To identify the share of In replaced by Lu giving a formation energy of -3.0807 eV/atom (tolerance 0.0700 eV/atom) for GaIn3O6 (R3), we performed PBEsol calculations in ABINIT at several settings. Runs are available at 0, 33.3, 66.7 and 100 % and at no other settings.

The first run, at 66.7 %, gives -2.6338 eV/atom. The value is too high. A further run at 33.3 % was needed to determine the direction of the trend, and gives -2.1422 eV/atom. A linear estimate based on the last two points places the target near 97 %. We therefore ran at 100 %, the closest setting available, and obtained -3.1197 eV/atom. This lies within the tolerance, and the search ends here.

The runs discussed in this section are tabulated below in order of execution.

| share replaced (%) | formation energy (eV/atom) |
|---|---|
| 66.7 | -2.6338 |
| 33.3 | -2.1422 |
| 100 | -3.1197 |